At which strain along [001] under uniaxial stress does the density of SrNbO3 (cubic perovskite) reach 5.874 g/cm³, within 0.005 g/cm³? We answer this with PET-OMAD-S calculations in UPET. The choice of settings is limited to -3, -2, -1 and 0 %.

The first run, at 0 %, gives 5.840 g/cm³.

The value so far is too low. Since stretching a crystal usually lowers its density, the next run uses −2 %. It gives 5.912 g/cm³.

From the last two runs, a linear estimate gives roughly −0.9 %. The nearest setting is −1 %, with a result of 5.876 g/cm³.

This falls within the tolerance. The search is complete after three runs.